### Screening of films that contain magnesium for electron affinity

This memo describes a search among 9 films that contain magnesium for one with an electron affinity of 4.583 eV, within 0.070 eV. Candidates are calculated one by one with HSE06 in VASP 6.6.1. The calculations were performed on structures that had been relaxed beforehand with r2SCAN.

Values of the band gap from earlier calculations are available for all candidates and are tabulated below.

```
candidate,crystal structure,film,band gap (eV)
Mg2Si(110),antifluorite,4.5 Å,1.113
Mg2TaN3(010),C2/m,4.6 Å,0.268
MgSc2GeO6(010),P2_1/c,10.6 Å,4.633
Mg2C(110),antifluorite,7.7 Å,0.912
MgPb3S4(10-10),R-3m,5.8 Å,0.926
MgO(11-20),wurtzite,8.3 Å,4.558
MgGeP2(010),Pna2_1,4.1 Å,2.329
MgNb2S4(100),Pnnm,5.7 Å,0.794
MgCd3O4(010),Amm2,12.9 Å,1.685
```

Earlier results for films that contain magnesium show that those with a larger band gap mostly have a smaller electron affinity. This guides the choice of the next candidate.

For Mg2C(110), the first candidate, the calculated electron affinity is 3.299 eV. Since the result falls short of the target, the next candidate should have a smaller band gap. This is Mg2TaN3(010) (0.268 eV), which gives 4.541 eV. This is the crystal that was sought, and the search ends.